Target: a density of 2.73 g/cm³ for Na2MgSe2 (P-4m2), within 0.05 g/cm³. Calculations with PBEsol in VASP 6.6.1 search over share of Se replaced by S. Available settings for runs: 0, 25, 50, 75 and 100 %, and none in between.

Run one: 75 %, with 2.07 g/cm³. This is below the target. To find the direction, a second run follows at 100 %, giving 1.82 g/cm³. On a straight line through the last two points, the target lies at about 9 %. A run at the nearest setting, 0 %, gives 2.73 g/cm³. That meets the target of 2.73 g/cm³ within tolerance. The search stops here, after three runs.